The aim is to find, among 9 crystals of space group F-43m, one with a net spin moment per atom of 1.002 μB to within 0.030 μB. Each candidate was calculated in turn with PBE in FLEUR. From earlier calculations, the candidates have the following densities of states near the Fermi level:

```
candidate  DOS within 0.2 eV of the Fermi level (states/eV per atom)
MnNiGeSn                                                        0.87
MnAlNiSn                                                        0.68
TiCo4W                                                          1.58
CoCuAgSn                                                        0.72
CoCu2Au                                                         1.43
MnGaCuPt                                                        0.48
MnGaNiSn                                                        0.48
MnInNiSn                                                        0.46
TaNbCo4                                                         1.54
```

For crystals of space group F-43m, earlier results show that a higher density of states near the Fermi level mostly goes with a smaller net spin moment per atom. The choice of candidate follows this. For MnGaCuPt, the first candidate, the net spin moment per atom is 0.952 μB. Since the value falls short, we chose MnInNiSn, with a lower density of states near the Fermi level of 0.46 states/eV per atom, and obtained 0.988 μB. So this is the one, and the search is complete after two runs.